The task is to find the biaxial strain in the (010) plane at which the mean nearest-neighbour distance of CoMo2S4 (C2/m) reaches 2.4003 Å, to within 0.0020 Å. Calculations with GFN1-xTB in tblite 0.8.0 are used to answer it. Runs are limited to -1, 0, +1 and +2 %, and no intermediate settings are available.

Starting at −1 %, the value obtained is 2.3720 Å. With the current result too low, the search moves to 0 %, because stretching a crystal usually moves its atoms apart. The new value is 2.3840 Å.

Drawing a straight line through the two most recent results puts the target near +1.4 %. At +1 %, the closest available setting, the result is 2.3959 Å. The last step went the right way but not far enough, so the next run was at +2 %. It gives 2.4078 Å. The bracketing settings +1 % and +2 % are neighbours, and neither brings the result within tolerance of the target, which is 2.4003 Å. Of the two, +1 % is closer, at 2.3959 Å. A linear fit between them meets the target at approximately +1.4 %.